Reaching a target lattice parameter a in ZnCu3 (P-6m2) by adjusting the share of Cu replaced by Au

We want to find the share of Cu replaced by Au at which ZnCu3 (P-6m2) has a lattice parameter a of 2.64 Å, give or take 0.02 Å. To find it, we run PET-OMAD-S calculations in UPET. The available settings are limited to 0, 22.2, 44.4, 77.8 and 100 %.

We start at 0 % and get 2.57 Å. The first run already used a setting at one end of the range, and its result came out too low. That leaves only the settings on one side, so the next run uses 44.4 %, which gives 2.74 Å.

A linear estimate from the last two runs points to about 18 %. The nearest setting we can use is 22.2 %, and it gives 2.65 Å. The result falls within the tolerance, so the search is finished after three runs.